### Searching among films that contain nickel for a target ionisation energy

Out of 8 films that contain nickel, we wanted the one whose ionisation energy is 4.60 eV, give or take 0.10 eV. Each candidate was calculated in turn with PBE, using VASP 6.6.1. Earlier calculations give the mean nearest-neighbour distance for every candidate, listed here:

```
candidate,crystal structure,film,mean nearest-neighbour distance (Å)
LiNiO2(100),C2/m,9.6 Å,1.92
LuY2Ni3Sb3(11-20),P3m1,9.0 Å,2.63
Zn2NiO3(110),–,"10 Å, Ni at the surface",1.93
SrNi2As2(101),I4/mmm,3.9 Å,2.43
ZrHfNi2Sn2(11-20),R3m,4.3 Å,2.50
NiAs2O6(11-20),P-31m,4.9 Å,1.80
LiNiIO6(11-20),P312,9.9 Å,1.88
NiWO4(001),P2/c,5.0 Å,1.82
```

A helpful pattern from earlier work on films that contain nickel is that those with a larger mean nearest-neighbour distance mostly have a lower ionisation energy. We can use that to decide which candidate to try.

For the first run I took NiWO4(001), and the result is 6.57 eV. Too high, so the next choice is a crystal whose mean nearest-neighbour distance is larger. That is SrNi2As2(101), at 2.43 Å, and it comes out at 4.62 eV. That is close enough to 4.60 eV, so the search stops with this crystal.